For SnPbSe2 (R-3m) I look for the thickness of a film with (11-20) faces at which the minimum direct gap comes to 1.62 eV, within 0.04 eV, using r2SCAN calculations in the unnamed code. The runs I have available cover 4.3, 8.7, 13 and 17.3 Å and nothing in between.

The first run, at 13 Å, gives 0.96 eV. Too low, then. I do not yet know which way to move, so I try 8.7 Å, which gives 1.22 eV.

That moved in the right direction, though not far enough. The next run is at 4.3 Å, further on, and gives 1.62 eV. With 1.62 eV at 4.3 Å, I have reached 1.62 eV within the tolerance, after three runs in total.